For ZrTiN2 (P4/mmm), the pressure required to bring the mean nearest-neighbour distance to 2.204 Å, within 0.002 Å, was established by a series of r2SCAN calculations with VASP. Runs can be performed only at the settings 0, 1.5, 3 and 6 GPa, and no intermediate values are accessible.

A first run at 0 GPa gave 2.215 Å. The value obtained so far was too high. Since pressure usually brings the atoms closer together, the search moved to 3 GPa, which gave 2.207 Å.

Since the previous change was insufficient though correct in direction, the next run was made further on, at 6 GPa, yielding 2.199 Å. No setting was found that meets the tolerance. The results for 3 GPa and 6 GPa, two neighbouring settings, lie on either side of 2.204 Å. With 2.207 Å, 3 GPa comes closest. Interpolating linearly between the two results gives an estimate of about 4.1 GPa.